### HfCo6Ge6 (P6/mmm): the biaxial strain in the (0001) plane required for a prescribed density

We sought the biaxial strain in the (0001) plane at which the density of HfCo6Ge6 (P6/mmm) reaches 9.565 g/cm³, within 0.030 g/cm³, using PET-OMat-S calculations in UPET. Runs can be carried out only at -2.4, -1.2, 0, +1.2 and +2.4 %, with no intermediate settings.

We began at 0 %, which yields 9.374 g/cm³.

It is known that stretching a crystal usually lowers its density. As the value reached so far is too low, the search moves to the side this points to, where -1.2 % gives 9.553 g/cm³. With this result inside the tolerance, the search stops, having taken two runs in total.